ZnS (R3m): solving for the strain along [1-100] under uniaxial stress at a wanted band gap

The aim is the strain along [1-100] under uniaxial stress at which ZnS (R3m) has a band gap of 3.961 eV (tolerance 0.008 eV). Runs were done with DSH in the unnamed plane-wave code. Before these calculations, all crystal structures were relaxed with r2SCAN. There are no runs outside -4.5, -3, -1.5 and 0 %, so intermediate settings cannot be checked.

A first run at 0 % yields 4.056 eV. Too high at the extreme setting means the remaining settings are all on one side. The next run uses −1.5 % and returns 4.008 eV. From a linear estimate the target lies at about −3.0 %, so next is −3 %, the closest available. It gives 3.958 eV. That is within the tolerance of the target, so the search stops here after three runs.